This section searches 10 crystals of space group P2 for a bulk modulus of 157.29 GPa within 6.00 GPa, calculating one candidate at a time with MACE-MPA-0+D3(BJ) in MACE.

Earlier calculations provide the mean nearest-neighbour distance for all candidates. These values are collected below.

```
candidate   mean nearest-neighbour distance (Å)
K5NaSb2O8                                 2.215
K3Na3Sb2O8                                2.180
La2TaNbO8                                 2.011
ZrHfBr8                                   2.545
ZrTiSn2S8                                 2.495
Y2TaSbO8                                  2.003
LuYTa2O8                                  1.979
ZrHfBr4Cl4                                2.470
HfSi2SnO8                                 1.824
Y2TaNbO8                                  1.988
```

The selection relies on a trend found earlier for crystals of space group P2: a larger mean nearest-neighbour distance mostly accompanies a lower bulk modulus.

The first calculation, for ZrHfBr8, yields a bulk modulus of 11.28 GPa.

The result falls short of the target. The next candidate is therefore LuYTa2O8, whose mean nearest-neighbour distance is smaller at 1.979 Å. Its result is 135.94 GPa.

A linear estimate from the last two results puts the target near a mean nearest-neighbour distance of 1.882 Å. The closest remaining candidate is HfSi2SnO8, with 1.824 Å, which yields 192.05 GPa.

No match was found. The mean nearest-neighbour distance of the wanted crystal should fall between 1.824 Å and 1.979 Å, judging by the results so far and the guiding rule, and no candidate left untried lies in that interval. Among the crystals computed in three runs, LuYTa2O8 came closest, with 135.94 GPa.